**Searching molybdenum-doped crystals for a given change in volume per atom**

We search 10 molybdenum-doped crystals for a change in volume per atom of -0.758 %, within 0.100 %, calculating one candidate after another with r2SCAN+rVV10 in the unnamed plane-wave code.

Earlier calculations give the distance to the site's neighbours of each candidate. The table below lists them.

<table>
<tr><th>candidate</th><th>crystal structure</th><th>defect</th><th>mean distance to neighbours (Å)</th></tr>
<tr><td>SnS2</td><td>P6_3mc</td><td>Mo-doped, cell of 24 atoms</td><td>2.4725</td></tr>
<tr><td>Nb2Ni</td><td>I4/mcm</td><td>Mo-doped, cell of 24 atoms</td><td>2.9619</td></tr>
<tr><td>ZnS</td><td>zinc blende</td><td>Mo-doped, cell of 32 atoms</td><td>2.3441</td></tr>
<tr><td>GaCuSe2</td><td>I-42d</td><td>Mo-doped, cell of 32 atoms</td><td>2.4283</td></tr>
<tr><td>PbSe</td><td>rock salt</td><td>Mo-doped, cell of 32 atoms</td><td>2.7217</td></tr>
<tr><td>V7Co</td><td>Im-3m</td><td>Mo-doped, cell of 32 atoms</td><td>2.5547</td></tr>
<tr><td>Al2GaInO6</td><td>R3</td><td>Mo-doped, cell of 40 atoms</td><td>2.0908</td></tr>
<tr><td>WS2</td><td>R3m</td><td>Mo-doped, cell of 48 atoms</td><td>2.4092</td></tr>
<tr><td>NbCr2</td><td>cubic Laves</td><td>Mo-doped, cell of 24 atoms</td><td>2.5108</td></tr>
<tr><td>SrTiO3</td><td>I4/mcm</td><td>Mo-doped, cell of 40 atoms</td><td>2.6833</td></tr>
</table>

For molybdenum-doped crystals, earlier results point to a pattern: when the distance to the site's neighbours is larger, the change in volume per atom is mostly smaller. We choose candidates with that in mind.

For Mo-doped GaCuSe2, the first candidate, the change in volume per atom is 1.962 %. Too high. We move to a larger distance to the site's neighbours and take Mo-doped Nb2Ni, with 2.9619 Å, which gives -0.694 %. That is close enough to -0.758 %. This crystal is the answer, and the search took two runs.